# Finding the pressure at which LuNbO4 (P-4m2) reaches a target lattice parameter c

For LuNbO4 (P-4m2), which pressure brings the lattice parameter c to 5.1687 Å? We accept a result within 0.0030 Å. Calculations are done with LDA, using VASP 6.6.1. Runs are possible only at 0, 1.5, 3, 4.5 and 6 GPa.

At 1.5 GPa, the first run gives 5.1494 Å.

The value so far is too low. Since pressure usually shortens the lattice parameters, the next setting is 0 GPa. It gives 5.1670 Å. The result lies within the tolerance, so the search is over.